**Adjusting biaxial strain in the (110) plane to reach a chosen volume per atom in ZnCdTe2 (P-4m2)**

For ZnCdTe2 (P-4m2), I searched for the biaxial strain in the (110) plane that brings the volume per atom to 31.48 Å³ ± 0.06 Å³. All runs used r2SCAN in the unnamed plane-wave code. My runs are restricted to a fixed set of settings, namely -2.4, -1.2, 0, +1.2 and +2.4 %.

Starting point: 0 %, result 31.79 Å³.

The last value was too high. Because stretching a crystal usually gives it more volume, I chose -1.2 % for the next run, and it gave 31.48 Å³.

The result lies within the tolerance of the target, so no further runs are needed.